Search among crystals that contain zinc for a given bulk modulus

Among 10 crystals that contain zinc, the search is for one with a bulk modulus of 159.84 GPa within 5.00 GPa, using SevenNet-0 calculations in SevenNet, one candidate at a time.

Each candidate's volume per atom, known from earlier calculations, appears in the following table.

\begin{tabular}{lr}
\hline
candidate & volume per atom (Å³) \\
\hline
RbZn2BBr2O3 (R32) & 24.616 \\
MgZnIn4O8 (F-43m) & 13.274 \\
MgZnSeS (P3m1) & 23.343 \\
Mg2Zn2CdO5 (Cm) & 13.166 \\
ZrZn2 (cubic Laves) & 16.985 \\
Zn3CdTe4 (P-43m) & 31.139 \\
MgZnAl4O8 (F-43m) & 9.747 \\
Zn2Cd2SeS3 (P3m1) & 23.918 \\
MnZnNiRh (Pmmm) & 13.202 \\
MgZnGa4O8 (F-43m) & 10.804 \\
\hline
\end{tabular}

Among crystals that contain zinc, a larger volume per atom has mostly gone with a lower bulk modulus in earlier results. The choice of candidates follows this trend. The first candidate is RbZn2BBr2O3, with a bulk modulus of 27.13 GPa. Since the result is below the target, the next candidate has a smaller volume per atom. The choice is MgZnAl4O8 (9.747 Å³), which gives 181.03 GPa. From a linear estimate through the last two results, the target lies near a volume per atom of 11.794 Å³. The closest remaining candidate is MgZnGa4O8, at 10.804 Å³, which gives 160.72 GPa. This crystal is the one the search was looking for, found after three runs.